This report covers a search among 9 crystals that contain fluorine for an effective hole mass of 1.755 mₑ within 0.040 mₑ. Each candidate is calculated separately with PBE in VASP. Structures used here come from an earlier relaxation with PBEsol. Earlier calculations give the following values of band gap for the candidates.

| candidate | structure | band gap (eV) |
|---|---|---|
| MgPbF4 | P4/mmm | 3.757 |
| SrZnPF | P4/nmm | 0.889 |
| PbF2 | Pnma | 4.325 |
| Pb2OF5 | C2/m | 0.986 |
| Mg2CdPbF8 | I4/mmm | 3.846 |
| BaF2 | Pnma | 7.148 |
| CdF2 | P3_121 | 2.253 |
| YOF | R-3m | 5.063 |
| MgCdF4 | P4/mmm | 3.947 |

Among crystals that contain fluorine, a larger band gap has mostly gone with a larger effective hole mass in earlier results, and the search uses this to choose the next candidate.

First candidate: MgCdF4. Calculated effective hole mass: 2.050 mₑ. The result is too high. MgPbF4, with a smaller band gap (3.757 eV), follows and gives 1.911 mₑ. Too high. Moving to a smaller band gap, Pb2OF5 (0.986 eV) is calculated and yields 1.499 mₑ. A straight line through the two latest points meets the target near a band gap of 2.708 eV, so CdF2 (2.253 eV) is chosen. Result: 1.765 mₑ. The value agrees with 1.755 mₑ within tolerance, which identifies this crystal as the one being searched for.